Choosing the pressure for a target mean nearest-neighbour distance in ScAl2 (cubic Laves)

We want to know at what pressure the mean nearest-neighbour distance of ScAl2 (cubic Laves) comes to 2.77 Å, give or take 0.01 Å. To find out, we run PBEsol in GPAW. The available settings are 0, 2.5, 5 and 10 GPa. Nothing in between can be computed.

Our starting point is 0 GPa, with a result of 2.82 Å.

We know that pressure usually brings the atoms closer together. With the current value too high, that points towards 2.5 GPa, and the run there gives 2.79 Å.

Drawing a straight line through the last two results, the target lies near 4.2 GPa. The nearest available setting, 5 GPa, gives 2.77 Å.

That is close enough to 2.77 Å, and the search ends after three runs.

All runs from this page are collected below, in the order in which they were done.

| pressure (GPa) | mean nearest-neighbour distance (Å) |
|---|---|
| 0 | 2.82 |
| 2.5 | 2.79 |
| 5 | 2.77 |